# Finding the right biaxial strain in the (001) plane for a chosen minimum direct gap in GaInP2 (P-4m2)

We look for the biaxial strain in the (001) plane that gives GaInP2 (P-4m2) a minimum direct gap of 1.72 eV, within 0.02 eV. Each run is an LAK calculation in VASP. Runs were possible at a fixed set of settings only. These were -1.5, 0, +1.5 and +3 %.

At +3 %, the calculation gives 1.37 eV. The first run sat at one end of the range of settings, and its value was too low. That leaves only settings on one side. The next run uses 0 %. It gives 1.64 eV. Fitting a straight line to the last two runs gives about −0.9 %. So the next run is at −1.5 %. It gives 1.73 eV. That meets the target of 1.72 eV, so the search is over.

For reference, the table shows each run from the search above, in the order they were made.

| strain (%) | minimum direct gap (eV) |
|---|---|
| 3 | 1.37 |
| 0 | 1.64 |
| −1.5 | 1.73 |